**Setting the density of TiNbSiC (P4/mmm) by pressure**

At which pressure does the density of TiNbSiC (P4/mmm) come to 5.602 g/cm³, within 0.009 g/cm³? Calculations with PBE in VASP answer this. The set of permitted settings is 0, 1.5, 3 and 4.5 GPa. Runs outside this set are not possible.

Starting at 4.5 GPa, the calculation gives 5.619 g/cm³.

The current value is too high. Since pressure raises the density, the next run uses 1.5 GPa. It gives 5.530 g/cm³.

The target lies between the results at 1.5 GPa and 4.5 GPa, so the next run is at 3 GPa, between the two. It gives 5.575 g/cm³.

The results for the adjacent settings 3 GPa and 4.5 GPa enclose 5.602 g/cm³, yet each lies outside the tolerance. The closest result belongs to 4.5 GPa and amounts to 5.619 g/cm³. Joining the two results by a straight line gives an estimate of about 3.9 GPa for the target.

The runs are summarized below in the sequence in which they were carried out.

| pressure (GPa) | density (g/cm³) |
|---|---|
| 4.5 | 5.619 |
| 1.5 | 5.530 |
| 3 | 5.575 |